Finding the pressure that gives La4Y2O9 (C2/m) a chosen mean nearest-neighbour distance

In this part I wanted to find out at which pressure the mean nearest-neighbour distance of La4Y2O9 (C2/m) reaches 2.290 Å, within 0.003 Å. To answer this I ran calculations with PBE in CP2K 2026.2. I could only run the calculations at 0, 5, 10 and 15 GPa.

My first run, at 0 GPa, gave 2.343 Å. Because pressure usually brings the atoms closer together, and my value was too high, I tried 5 GPa next and obtained 2.323 Å.

A straight line through the last two runs reaches the target at about 13.2 GPa. The nearest setting I could use was 15 GPa, and it gave 2.289 Å. The result is within the tolerance, which ended the search after three runs.